I want the strain along [11-20] under uniaxial stress at which the minimum optical phonon frequency of TiS (NiAs type) reaches 179.02 cm⁻¹, within 0.50 cm⁻¹. I calculate it with SevenNet-0 in SevenNet. Only -1.5, 0, +1.5 and +3 % can be computed, so I stay with those.

I start at 0 %. It gives 176.22 cm⁻¹. Too low. One run does not show which way to go, so I try +1.5 %. It gives 172.72 cm⁻¹. From a straight line through the last two runs: about -1.2 %. Next run at -1.5 %, the closest I can use. Result: 179.07 cm⁻¹. This is close enough to 179.02 cm⁻¹. The search ends after three runs.

Below are all runs, in the order in which I ran them.

\begin{tabular}{lr}
\hline
strain (\%) & min. optical phonon at Γ (cm⁻¹) \\
\hline
0 & 176.22 \\
1.5 & 172.72 \\
-1.5 & 179.07 \\
\hline
\end{tabular}